To establish the strain along [110] under uniaxial stress at which the uniaxial stress of CuPd (CsCl type) equaled -1.381 GPa to within 0.200 GPa, a series of MACE-MPA-0 calculations was run in MACE. Only the settings -2, -1, +1 and +2 % were available for the calculations.

A first calculation was performed at +1 % and yielded 1.054 GPa. Because more stretching needs more tensile stress and the last result was too high, the search proceeded to -1 %. This run gave -0.871 GPa.

Since the last change was in the correct direction but too small, we continued to -2 % and obtained -1.512 GPa. This value fell within the tolerance, so the search was concluded after three runs. Interpolated between the runs, the value of -1.381 GPa corresponded to a setting of about -1.80 %.

The runs described above were made in the order shown below.

```
strain (%)  uniaxial stress (GPa)
1                           1.054
-1                         -0.871
-2                         -1.512
```